### NiRuGe2 (P2_1): setting the volume per atom by way of the biaxial strain in the (010) plane

We want the biaxial strain in the (010) plane at which NiRuGe2 (P2_1) has a volume per atom of 13.68 Å³, give or take 0.03 Å³. To find it we run PBE calculations with VASP. We're limited here, because the only settings available for a run are -3, -1.5, 0, +1.5 and +3 %.

We start at 0 %, which gives 13.82 Å³.

The value so far is too high, and since stretching a crystal usually gives it more volume, the next setting to try is −1.5 %, which gives 13.67 Å³.

So we have hit the target of 13.68 Å³ within the tolerance, and it took two runs in total.

Interpolated between the runs, the setting for exactly 13.68 Å³ would be about −1.40 %.